Mean nearest-neighbour distance of K2NiAs2 (Cmcm) and the biaxial strain in the (100) plane required for a given value

At what biaxial strain in the (100) plane does the mean nearest-neighbour distance of K2NiAs2 (Cmcm) reach 2.685 Å, within 0.001 Å? Calculations with LDA in VASP are used to answer this. The settings open to calculation are restricted to -2.4, -1.2, 0, +1.2 and +2.4 %.

Starting at 0 %, one obtains 2.672 Å.

The value so far is too low. Since stretching a crystal usually moves its atoms apart, the next setting is +2.4 %, which gives 2.685 Å.

The result meets the target within the tolerance, and the search stops here, after two runs.